A search of crystals of space group R3m that contain phosphorus for a given maximum zone-centre phonon frequency without LO shift

The question to be answered is which of 12 crystals of space group R3m that contain phosphorus has a maximum zone-centre phonon frequency without LO shift of 419.25 cm⁻¹, within 20.00 cm⁻¹. The maximum zone-centre phonon frequency without LO shift is calculated for one candidate at a time with PBEsol in the unnamed plane-wave code. The following values of the bulk modulus are available from earlier calculations.

| candidate | bulk modulus (GPa) |
|---|---|
| Al2SbP | 65.7 |
| Ga5AsP3N | 87.9 |
| GaBP2 | 111.4 |
| AlIn3Sb3P | 49.4 |
| Al4SbAsP2 | 72.0 |
| Al5Sb3P2 | 62.7 |
| Ga5AsP4 | 81.6 |
| Al3GaInP5 | 81.6 |
| Ga3B2P5 | 105.0 |
| In5Sb3P2 | 49.1 |
| K4CdAsP | 16.7 |
| Al4GaP5 | 86.5 |

The selection is guided by earlier results for crystals of space group R3m that contain phosphorus, in which a higher bulk modulus mostly accompanies a higher maximum zone-centre phonon frequency without LO shift.

The first candidate is GaBP2, and its maximum zone-centre phonon frequency without LO shift is found to be 722.36 cm⁻¹. As the result is too high, Al5Sb3P2 is taken next, its bulk modulus of 62.7 GPa being lower. The calculation gives 430.52 cm⁻¹. The search is concluded here, as this crystal gives the required value.